The task is to find the biaxial strain in the (0001) plane at which the band gap of BN (wurtzite) reaches 6.72 eV, to within 0.01 eV. Calculations with G0W0@PBEsol in VASP 6.6.1 are used to answer it. All structures were first relaxed at the PBE level. For this study, calculations are possible at -2.25, -1.5, -0.75 and 0 % and at no other setting.

The first run, at 0 %, gives 6.74 eV. Because the first setting was at the edge of the range and its value was too high, the remaining settings all lie in one direction. −0.75 % follows and returns 6.68 eV. No available setting is acceptable. The results for −0.75 % and 0 %, adjacent in the range, lie either side of the target of 6.72 eV but both outside tolerance. 0 % gives the nearer value, 6.74 eV, and linear interpolation suggests about −0.25 %.